Target: a formation energy of −2.6673 eV/atom, within 0.1000 eV/atom, among 12 crystals of space group Pmm2. Each candidate is calculated in turn using PBEsol in ABINIT 10.8.3. Earlier calculations give the following volume per atom for each candidate.

| candidate | volume per atom (Å³) |
|---|---|
| Ca2TiSnO6 | 12.6 |
| YCuSO | 16.6 |
| Ba2ScTaO6 | 13.8 |
| LuGaAsP | 25.5 |
| SnGeSiC | 17.8 |
| In4SbP2N | 24.3 |
| TaSiSnC | 16.5 |
| GaInAsP | 24.0 |
| Al2AsP | 21.7 |
| Ti3WSi4 | 14.5 |
| BaSrTi2O6 | 12.2 |
| BaSrHfTiO6 | 13.2 |

For crystals of space group Pmm2, earlier data link a larger volume per atom to a higher formation energy in most cases, and this steers the selection.

A first calculation, for Ti3WSi4, gives −0.4654 eV/atom. That is too high. The next candidate has a smaller volume per atom: BaSrTi2O6 (12.2 Å³), which gives −3.2407 eV/atom. By a linear estimate, the target corresponds to a volume per atom of about 12.7 Å³. Of the remaining candidates, Ca2TiSnO6 is closest at 12.6 Å³. Its result is −2.6774 eV/atom. The result is close enough to the target, and the search among crystals stops here.